Which of 10 crystals that contain oxygen reaches a density of 6.2 g/cm³ within 0.1 g/cm³? We answer this by calculating each candidate in turn with revPBE+D3(BJ) in CP2K.

The known mean atomic mass of all candidates appears in the table below.

```
candidate  structure  mean atomic mass (u)
Ca4SbPO         I4mm                    47
CeO2        fluorite                    57
Cu2O           Pn-3m                    48
Ca4BiSbO        I4mm                    72
MgZnO2        P4/mmm                    30
ZnO         wurtzite                    41
MgCdO2        P4/mmm                    42
MgO        rock salt                    20
In2O           Pn-3m                    82
Zn3N2O8       P2_1/c                    27
```

Earlier work on crystals that contain oxygen shows the density mostly rising together with the mean atomic mass, so candidates with a higher mean atomic mass are expected to have a higher density.

We begin with Zn3N2O8, which gives 4.4 g/cm³. Too low. The next candidate, CeO2, has a higher mean atomic mass (57 u) and yields 7.1 g/cm³. A linear estimate from the last two results suggests a mean atomic mass of about 47 u. Among those left, Ca4SbPO is nearest, at 47 u. Its result is 3.4 g/cm³. A linear estimate from the last two results suggests a mean atomic mass of about 55 u. Among those left, Cu2O is closest with 48 u. Its result is 6.2 g/cm³. This crystal is the one the search looks for, so it ends here.